**Finding a crystal with a chosen formation energy among crystals that contain aluminium**

The question is which of 13 crystals that contain aluminium has a formation energy of -0.9457 eV/atom, to within 0.1000 eV/atom. To answer it, we calculate the formation energy candidate by candidate, using r2SCAN in the unnamed plane-wave code.

Before we start, it helps to look at the volume per atom of each candidate. These values come from earlier calculations:

| candidate | volume per atom (Å³) |
|---|---|
| Ti2AlPt2P (R3m) | 17.17 |
| K2NaAlF6 (Fm-3m) | 13.21 |
| Al4Ni3Ag (P4/mmm) | 12.77 |
| ScAl2InO6 (P2_1/c) | 10.90 |
| AlGa3InAs5 (R3m) | 23.90 |
| Ta2Al3N3O4 (I-4m2) | 11.79 |
| Cs2AlCuBr6 (Fm-3m) | 29.37 |
| Hf3Al4C6 (R-3m) | 11.90 |
| Y2AlRe2Sb (Amm2) | 21.02 |
| AlIn3P4 (P-43m) | 24.31 |
| Al2In2Sb3As (Imm2) | 25.03 |
| AlGaInSb2P (C222_1) | 27.76 |
| Al3Ir5 (Cmmm) | 13.85 |

Earlier results for crystals that contain aluminium show that those with a larger volume per atom mostly have a higher formation energy. We use this to guide our choice.

We begin with AlGa3InAs5, and the result is -0.4571 eV/atom. To bring the value down, we go to a crystal with a smaller volume per atom: Y2AlRe2Sb, at 21.02 Å³. This gives -0.3280 eV/atom. The result for Y2AlRe2Sb moved away from the target, against the rule of thumb. So the volume per atom does not decide everything here, and we carry on with the search. Since the result is too high, the next candidate should have a smaller volume per atom. We take Ti2AlPt2P (17.17 Å³) and get -1.0119 eV/atom. This is close enough to -0.9457 eV/atom: Ti2AlPt2P gives -1.0119 eV/atom. In total, we made three runs.